The aim of this search is to find which of 11 crystals that contain hafnium has a formation energy of -0.9268 eV/atom, within 0.1000 eV/atom. The formation energy is calculated for one candidate at a time with r2SCAN in GPAW. The table below records the mean nearest-neighbour distance of the candidates, taken from earlier calculations.

\begin{tabular}{lrr}
\hline
candidate & structure & mean nearest-neighbour distance (Å) \\
\hline
SrHf2PbO6 & P4/mmm & 2.231 \\
Hf2SnPbO6 & Amm2 & 2.072 \\
HfTiSe4 & P2\_1/m & 2.619 \\
BaSrHfTiO6 & Pmm2 & 2.123 \\
HfSiO4 & I4\_1/amd & 1.712 \\
HfTiPt2S8 & C2/m & 2.426 \\
Hf2VN3 & P-3m1 & 2.182 \\
Zr2HfTiSi8 & Cm & 2.540 \\
Hf5Se3S & Cm & 2.696 \\
Zr3Hf2Ti3Si8 & Pmm2 & 2.645 \\
ZrHfAl6 & Cmcm & 2.820 \\
\hline
\end{tabular}

Within crystals that contain hafnium, earlier results suggest that the formation energy is mostly higher where the mean nearest-neighbour distance is larger. The candidates are chosen with this in mind. The search started from HfSiO4, for which the calculated formation energy is -3.4085 eV/atom. Since the value falls short of the target, the next candidate was chosen with a larger mean nearest-neighbour distance. This is HfTiPt2S8, at 2.426 Å, and the result was -0.9832 eV/atom. This identifies the crystal sought, and no further candidates need to be examined.